Biaxial strain in the (110) plane that gives Si (diamond) the wanted maximum zone-centre phonon frequency without LO shift

Calculations with SevenNet-l3i5 in SevenNet 0.13.0 are used to find a suitable biaxial strain in the (110) plane for Si (diamond). The target is a maximum zone-centre phonon frequency without LO shift of 424.84 cm⁻¹. The tolerance is 0.50 cm⁻¹. Runs are possible only at the following settings: -1.6, -0.8, 0, +0.8 and +1.6 %.

A first calculation is made at −1.6 %. It returns 440.64 cm⁻¹. The first run used the setting at one end of the range, and its value is too high. Only settings on one side of it remain. The next run uses 0 %. It gives 427.52 cm⁻¹. The change moved the value toward the target without reaching it. The next run continues in the same direction, at +0.8 %. It gives 425.96 cm⁻¹. Fitting a straight line to the last two runs gives an estimate of +1.37 %. The run is made at +1.6 %, the nearest available setting. The result is 424.79 cm⁻¹. The result matches the target of 424.84 cm⁻¹ within the tolerance. No further runs are needed.

Each run of the workflow has one row in the table below. The rows keep the order of the runs.

| strain (%) | max. phonon at Γ, no LO shift (cm⁻¹) |
|---|---|
| −1.6 | 440.64 |
| 0 | 427.52 |
| 0.8 | 425.96 |
| 1.6 | 424.79 |